### Crystals that contain oxygen screened for a given c-axis lattice thermal conductivity at 300 K

This search looked among 11 crystals that contain oxygen for one with a c-axis lattice thermal conductivity at 300 K of 8.8 W/(m K), within 0.8 W/(m K), calculating one candidate after another with r2SCAN in the unnamed code. The candidates, with their mean atomic mass as already known:

\begin{tabular}{lrr}
\hline
candidate & structure & mean atomic mass (u) \\
\hline
HgO & P3\_221 & 108.29 \\
CO2 & P4\_12\_12 & 14.67 \\
LuPO4 & I4\_1/amd & 44.99 \\
SiO2 & I-42d & 20.03 \\
LiIO3 & P6\_3 & 36.37 \\
ScPO4 & I4\_1/amd & 23.32 \\
YPO4 & I4\_1/amd & 30.65 \\
LiNbO3 & R3c & 29.57 \\
NaAlO2 & P4\_12\_12 & 20.49 \\
LiAlO2 & P4\_12\_12 & 16.48 \\
NaNbO3 & R3c & 32.78 \\
\hline
\end{tabular}

Previous results for crystals that contain oxygen indicated that the c-axis lattice thermal conductivity at 300 K mostly fell as the mean atomic mass rose, those with a higher mean atomic mass having a lower c-axis lattice thermal conductivity at 300 K. The search followed this.

The search began with YPO4, which gave 22.1 W/(m K). The result was too high. Next came LuPO4, with a higher mean atomic mass of 44.99 u, which gave 18.2 W/(m K). Being too high, the result pointed to a higher mean atomic mass. HgO (108.29 u) was calculated next and gave 2.3 W/(m K). Search stopped after three runs. The results and the guiding rule placed the mean atomic mass of the wanted crystal between 44.99 u and 108.29 u. No candidate left untried had a mean atomic mass in that interval. Closest result: HgO, with 2.3 W/(m K).